## Matching a wanted band gap across crystals of space group P2_13 that contain oxygen

Which of 8 crystals of space group P2_13 that contain oxygen reaches a band gap of 2.410 eV, within 0.080 eV? To answer this, the band gap is computed with PBEsol in Quantum ESPRESSO 7.5 for one candidate at a time. Earlier calculations already provide the volume per atom for every candidate, and these values are collected in the following table.

```
candidate  volume per atom (Å³)
Hg3PClO4                  16.06
NaO3F                     12.15
NaClO3                    14.26
ZrSO                      15.25
NaIO3                     15.68
HfSO                      15.01
NaBrO3                    14.98
SnSO                      15.71
```

For crystals of space group P2_13 that contain oxygen, a larger volume per atom has mostly been found together with a smaller band gap in earlier results. The search uses this to decide which candidate to calculate next.

For HfSO, the first crystal calculated, the band gap is 2.812 eV.

This is too high, so the next candidate should have a larger volume per atom. The choice is ZrSO, whose volume per atom is 15.25 Å³, and it gives 2.362 eV.

After two runs, ZrSO gives 2.362 eV, close enough to 2.410 eV to end the search.